Calculations with PBE0@PBE in GPAW 26.7.0 are used to determine the strain along [001] under uniaxial stress at which W3MoO12 (P4) has a band gap of 3.06 eV, within 0.01 eV. Structural relaxation preceded the calculations and was carried out with PBEsol. Because the runs were restricted to -2, -1, 0, +1 and +2 %, intermediate settings are not considered here.

For the first run, at 0 %, the value obtained is 2.97 eV.
Because the value falls short of the target and one run gives no direction, the next calculation is made at +1 %, with the result 3.02 eV.
According to a linear estimate from the last two runs, the target lies at about +1.8 %. A run at the nearest available setting, +2 %, gives 3.05 eV.
With this value inside the tolerance, no further runs are needed.